This section asks one question. What biaxial strain in the (11-20) plane gives Ag5HgSbO6 (P-31c) a mean nearest-neighbour distance of 2.1210 Å, within 0.0010 Å? Runs with PBE in VASP settle it. Only the settings -3.6, -2.4, -1.2 and 0 % are available for runs.

At 0 %, the first run yields 2.1307 Å. The value so far is too high. It is known that stretching a crystal usually moves its atoms apart. The next run therefore used -1.2 % and gave 2.1214 Å. This is close enough to the target of 2.1210 Å. The search stops here.